Which of these 13 strontium-doped crystals reaches a substitution energy of -0.8 eV, within 0.2 eV? We find out by running r2SCAN in the unnamed code on one candidate after another. From earlier calculations we already know the change in volume per atom of each candidate:

| candidate | crystal structure | defect | change in volume (%) |
|---|---|---|---|
| BaAgBi | P6_3/mmc | Sr-doped, cell of 24 atoms | -1.185 |
| YP5 | P2_1/m | Sr-doped, cell of 36 atoms | 1.400 |
| PbTiO3 | P4mm | Sr-doped, cell of 40 atoms | 6.462 |
| YN | rock salt | Sr-doped, cell of 54 atoms | 0.835 |
| BaNb4O6 | P4/mmm | Sr-doped, cell of 44 atoms | -0.575 |
| Ac2ZnPb | Heusler | Sr-doped, cell of 32 atoms | -0.117 |
| WN | WC type | Sr-doped, cell of 36 atoms | 3.819 |
| Ba3MoO6 | C2/m | Sr-doped, cell of 40 atoms | -1.653 |
| ThSc3As4 | Pm-3m | Sr-doped, cell of 32 atoms | 0.260 |
| KNbO3 | Amm2 | Sr-doped, cell of 30 atoms | -1.504 |
| YMgAg | P-62m | Sr-doped, cell of 27 atoms | 1.788 |
| LaYO3 | R32 | Sr-doped, cell of 30 atoms | 1.692 |
| LaZnSbS | P4/nmm | Sr-doped, cell of 32 atoms | 0.898 |

Earlier results for strontium-doped crystals show that those with a larger change in volume per atom mostly have a higher substitution energy. We use this to guide the choice.

Our first calculation, for Sr-doped PbTiO3, gives 5.9 eV.

Too high, so we move to a smaller change in volume per atom and try Sr-doped Ac2ZnPb (-0.117 %), which gives -0.1 eV.

By a linear estimate, the target should sit at a change in volume per atom near -0.885 %. So we try Sr-doped BaAgBi, whose change in volume per atom of -1.185 % is closest, and obtain 0.3 eV.

The rule of thumb fails for Sr-doped BaAgBi, whose result moves away from the target. The change in volume per atom is not everything, so the search goes on. Since the result is above the target, we pick Sr-doped Ba3MoO6, with a smaller change in volume per atom of -1.653 %. Result: -0.7 eV.

That matches -0.8 eV within the tolerance, so this crystal is our answer.